This section describes a search for the strain along [110] under uniaxial stress at which the calculated density of InSb (zinc blende) equals 5.42 g/cm³ within 0.01 g/cm³. All runs used PBE as implemented in GPAW. Runs are available at -2, -1, 0, +1 and +2 % and at no other settings.

At 0 %, the calculated value is 5.44 g/cm³. Given that stretching a crystal usually lowers its density, and that the value found so far is too high, the search continues at +2 %. The result there is 5.39 g/cm³. From the last two runs, a linear estimate puts the target at approximately +0.8 %. At +1 %, the closest available setting, the value is 5.42 g/cm³. With the target of 5.42 g/cm³ now matched within the tolerance, the search ends after three runs.

The runs discussed in this section are tabulated below in order of execution.

| strain (%) | density (g/cm³) |
|---|---|
| 0 | 5.44 |
| 2 | 5.39 |
| 1 | 5.42 |